Biaxial strain in the (110) plane as a route to a target strain normal to the plane in NaAlSi (P4/nmm)

To find the biaxial strain in the (110) plane that brings the strain normal to the plane of NaAlSi (P4/nmm) to 0.42 % within 0.08 %, runs with PET-OMat-S in UPET 0.3.1 are made at several settings. Runs could be performed at -1, -0.5, +0.5 and +1 % and at no other settings.

The search begins at -1 %, which gives 0.77 %.

Here the value was too high, and a crystal that is stretched in a plane usually gets thinner across it. The next setting chosen on that basis was +0.5 %, giving -0.40 %.

The last two runs, joined by a straight line, point to about -0.55 %. The closest available setting, -0.5 %, gives 0.37 %.

That result is within the tolerance, and no further runs were needed.